My question here is which of 8 antimony-doped crystals that contain germanium reaches a change in volume per atom of 1.6 %, with a tolerance of 0.1 %. I answered it by calculating candidates one after another with PBEsol in VASP 6.6.1. The following table summarises the distance to the site's neighbours of each candidate, taken from calculations carried out earlier.

| candidate | crystal structure | defect | mean distance to neighbours (Å) |
|---|---|---|---|
| GeTe | R3m | Sb-doped, cell of 32 atoms | 2.9028 |
| Si8Ge3Sn | P3m1 | Sb-doped, cell of 36 atoms | 2.6272 |
| SiGe4SnN8 | C2/m | Sb-doped, cell of 28 atoms | 2.0872 |
| GeSnO4 | Cmmm | Sb-doped, cell of 24 atoms | 2.0409 |
| Ge3Sn3N8 | C2 | Sb-doped, cell of 28 atoms | 2.0378 |
| ZnGeN2 | R3m | Sb-doped, cell of 28 atoms | 2.1408 |
| Si4GeC3 | P-43m | Sb-doped, cell of 32 atoms | 2.2444 |
| Si3GeSnC3 | P3m1 | Sb-doped, cell of 32 atoms | 2.7001 |

For antimony-doped crystals that contain germanium, previous results indicate that the change in volume per atom is mostly smaller when the distance to the site's neighbours is larger. This tells me which candidate to take next. The search starts with Sb-doped SiGe4SnN8. Its change in volume per atom is 3.7 %. Too high. The next choice is therefore Sb-doped Si8Ge3Sn, with a larger distance to the site's neighbours of 2.6272 Å. Its result is 1.9 %. A linear estimate from the last two results places the target near a distance to the site's neighbours of 2.7172 Å. The closest remaining candidate is Sb-doped Si3GeSnC3 (2.7001 Å), which gives 0.4 %. The search therefore ends without a match. Taken together with the rule I followed in choosing candidates, the results so far place the wanted crystal at a distance to the site's neighbours between 2.6272 Å and 2.7001 Å, yet none of the candidates I have not tried falls in that interval. The nearest result came from Sb-doped Si8Ge3Sn, at 1.9 %.